In this example we had 10 crystals of four elements and wanted to find one with a band gap of 2.01 eV, within 0.20 eV. We calculated the band gap with HSEsol in VASP 6.6.1, one candidate at a time. The structures used here came from an earlier relaxation with PBEsol. The table below lists the mean atomic mass of each candidate, which was already known before the search.

| candidate | structure | mean atomic mass (u) |
|---|---|---|
| BaTiB2O6 | R-3 | 30 |
| Zn2Cd3Se2S3 | Cm | 72 |
| LiAl10CuO16 | P2/m | 21 |
| NaScSi2O6 | C2/c | 22 |
| Sc6InBiN8 | C2/m | 44 |
| Mg4ZrSnO8 | F-43m | 31 |
| Cs2AgAuCl6 | Fm-3m | 78 |
| NaNb2CuO6 | R3 | 37 |
| ScAl2InO6 | R3 | 31 |
| HfTi2WO8 | Cmm2 | 49 |

We used a trend seen in earlier results for crystals of four elements: those with a higher mean atomic mass mostly had a smaller band gap. This guided which candidate we picked.

1. We started with HfTi2WO8. Its band gap was 0.00 eV.
2. The result was below the target. We therefore picked Mg4ZrSnO8, with a lower mean atomic mass of 31 u, and got 4.22 eV.
3. We drew a straight line through the last two results. It reached the target at a mean atomic mass of about 40 u, so we took NaNb2CuO6, the closest remaining candidate at 37 u. It gave 2.03 eV.

Since this matched the target of 2.01 eV closely enough, we had found the crystal we wanted.